Objective: a change in volume per atom of -0.701 % ± 0.100 % for Ru (hcp), reached by adjusting the pressure. Method: PBEsol, run in VASP. The available settings are limited to 2.5, 5, 7.5 and 10 GPa, and no runs are possible in between.

Run 1 at 10 GPa: -2.647 %. Setting 5 GPa was chosen next. The first run, at the end of the available range, had given a value below the target, which leaves only settings on one side. The run with 5 GPa gives -1.375 %. A straight line through the last two runs reaches the target at about 2.4 GPa. The nearest available setting, 2.5 GPa, gives -0.701 %. This agrees with the target within tolerance, which ends the search.